## Finding a crystal with a given maximum zone-centre phonon frequency without LO shift among crystals that contain selenium

Task: among 10 crystals that contain selenium, find one whose maximum zone-centre phonon frequency without LO shift is 288.3 cm⁻¹, within 20.0 cm⁻¹. Candidates are computed one after another. We use PET-OMAD-S in UPET 0.3.1.

For every candidate, the mean atomic mass is already known. It is listed below.

| candidate | mean atomic mass (u) |
|---|---|
| Zn2CdTeSe2 (P3m1) | 88.1 |
| NaBSe2 (P3m1) | 47.9 |
| TaVSe5 (I4mm) | 89.5 |
| Bi3SbTe3Se3 (Cm) | 136.8 |
| TiNbPb2Se6 (P-3m1) | 102.9 |
| GeSnSe4 (I-4) | 84.5 |
| TeSeO6 (P6/mmm) | 37.8 |
| Mg6Cd2SeS7 (Cm) | 42.1 |
| ZnPbSe2 (R-3m) | 107.6 |
| AlCd2AgSe4 (I-42m) | 84.4 |

Among crystals that contain selenium, a higher mean atomic mass mostly goes with a lower maximum zone-centre phonon frequency without LO shift. Earlier results show this. We use it to pick the next candidate.

1. We start with Mg6Cd2SeS7. The result is 373.2 cm⁻¹.
2. The result lies above the target. So we move to a higher mean atomic mass. NaBSe2, with 47.9 u, gives 738.5 cm⁻¹.
3. NaBSe2 breaks the rule of thumb. Its result moved away from the target. The mean atomic mass does not settle the matter alone. We keep searching. With the last result too high, ZnPbSe2 is chosen next for its higher mean atomic mass of 107.6 u. Its calculation gives 160.1 cm⁻¹.
4. The linear estimate from the last two results is a mean atomic mass of about 94.4 u. The closest remaining candidate is TaVSe5, with 89.5 u. Its result is 308.7 cm⁻¹.
5. Too high. The next candidate needs a higher mean atomic mass. We take TiNbPb2Se6, at 102.9 u. The result is 290.4 cm⁻¹.

This crystal is the one we were looking for. The search ends.